Searching crystals of two elements for a target density

vdW-DF calculations in SIESTA, one candidate at a time, are used to find which of 16 crystals of two elements has a density of 5.417 g/cm³ to within 0.400 g/cm³.

The table lists the mean atomic mass, known beforehand, for each candidate.

| candidate | structure | mean atomic mass (u) |
|---|---|---|
| HfS2 | Pca2_1 | 81 |
| HgS | P3_221 | 116 |
| ZnO | P4_2/mnm | 41 |
| IrMo | Pmma | 144 |
| ZnCu | CsCl type | 64 |
| CaMg3 | Fm-3m | 28 |
| Si3N4 | Fd-3m | 20 |
| Al2O3 | R-3 | 20 |
| ZnO | zinc blende | 41 |
| Co3Mo | Cu3Au type | 68 |
| Mg2Si | antifluorite | 26 |
| CoSi | P2_13 | 44 |
| YMg3 | Fm-3m | 40 |
| MnZn3 | P6_3/mmc | 63 |
| TaCo3 | Cu3Au type | 89 |
| TiO2 | I4_1/amd | 27 |

In earlier results for crystals of two elements, mean atomic mass and density mostly rise together: a higher mean atomic mass goes with a higher density. The next candidate is chosen on that basis. Starting with Co3Mo: 9.493 g/cm³. Too high, so a crystal with a lower mean atomic mass is next: CaMg3 (mean atomic mass 28 u). It gives 1.775 g/cm³. A straight line through the last two results puts the target at a mean atomic mass of about 47 u. Nearest remaining: CoSi (44 u), which gives 6.361 g/cm³. The result is too high. Moving to a lower mean atomic mass, YMg3 at 40 u gives 2.696 g/cm³. To bring the value up, ZnO (P4_2/mnm) is chosen for its higher mean atomic mass (41 u). Result: 5.040 g/cm³. This crystal meets the target within the tolerance. The search stops here.